## Selection from crystals that contain aluminium by band gap

Which of 11 crystals that contain aluminium has a band gap of 4.7 eV, within 0.2 eV, is examined here with PBEsol in VASP, the band gap being calculated for one candidate at a time.

Earlier calculations provide the mean nearest-neighbour distance for each candidate, as summarized below.

```
candidate          mean nearest-neighbour distance (Å)
Al2GaInN4 (P2/m)                                2.0846
AlB4As4N (R3m)                                  1.9510
KAlSiO4 (P31c)                                  1.8316
TaAl5 (P6_322)                                  2.7778
NbAlMo (P3m1)                                   2.7121
Al2O3 (C2/c)                                    1.7914
MgAlGa3CdO8 (R3m)                               1.9706
AlGa2In2N5 (Imm2)                               1.9679
LaAlBi2O6 (R3)                                  2.0720
AlInS2 (C2/c)                                   2.4322
AlCuPt (I4mm)                                   2.5679
```

For crystals that contain aluminium, it is known from earlier results that the band gap is mostly smaller where the mean nearest-neighbour distance is larger. This relation served as a guide in the search. The first crystal examined is LaAlBi2O6, and its band gap is 2.8 eV. The value is too low, and Al2O3, having a smaller mean nearest-neighbour distance of 1.7914 Å, is therefore examined. It gives 4.6 eV. This crystal is therefore the one that was sought, and the search was concluded after two runs.